### A target Young's modulus among crystals that contain zirconium

The question here is which of 14 crystals that contain zirconium has a Young's modulus of 187 GPa, within 6 GPa. The Young's modulus is calculated for one candidate at a time with SevenNet-0 in SevenNet 0.13.0. Listed in the following table is the mean nearest-neighbour distance of each candidate, as obtained in earlier calculations.

| candidate | structure | mean nearest-neighbour distance (Å) |
|---|---|---|
| ZrTi2RuO8 | Immm | 1.993 |
| Zr2VRu3Si3 | Amm2 | 2.533 |
| ZrVCN | R3m | 2.147 |
| ZrC | rock salt | 2.361 |
| ZrTi2Pb3O9 | P4mm | 2.046 |
| ZrHf3Se8 | Pmm2 | 2.726 |
| ZrNb2O6 | Immm | 2.174 |
| ZrNiO3 | R-3 | 2.063 |
| ZrHfNb2O8 | C222 | 2.051 |
| ZrWN | P3m1 | 2.221 |
| ZrHf4Al3 | P-6m2 | 3.041 |
| NaLaZr2O6 | Pmm2 | 2.149 |
| Zr3Tl | Pm-3n | 2.929 |
| Zr3TiSe8 | Amm2 | 2.589 |

For crystals that contain zirconium, earlier results indicate that a larger mean nearest-neighbour distance usually comes with a lower Young's modulus. The search uses this as a guide.

For Zr3TiSe8, the first candidate, the Young's modulus comes out as 22 GPa. Next comes ZrTi2RuO8, chosen for its smaller mean nearest-neighbour distance of 1.993 Å because the last result was too low, and it yields 190 GPa. Here the tolerance is met, and this crystal is the one that was looked for.